# Adjusting strain along [0001] under uniaxial stress to reach a target uniaxial stress for Si5Ge5Sn2C2 (R3m)

PBE calculations in Quantum ESPRESSO 7.5 are used to find the strain along [0001] under uniaxial stress at which Si5Ge5Sn2C2 (R3m) has a uniaxial stress of 2.56 GPa, to within 0.30 GPa. The available settings are -2, -1, +1 and +2 %, and no runs can be made at other values.

At -2 % the calculation gives -3.48 GPa. Current value: too low. It is known that more stretching needs more tensile stress. This points to -1 % as the next setting, and it gives -1.71 GPa. Drawing a straight line through the last two results gives about +1.4 %. +1 % is the nearest setting and yields 1.62 GPa. On a straight line through the last two runs, the target falls at about +1.6 %. The run at +2 %, closest to that, gives 3.21 GPa. No available setting is within the tolerance. Between the neighbouring settings +1 % and +2 % the result passes 2.56 GPa, but neither value is near enough. +2 % is closer and gives 3.21 GPa. Drawing a straight line between the two results gives about +1.6 % as the crossing point.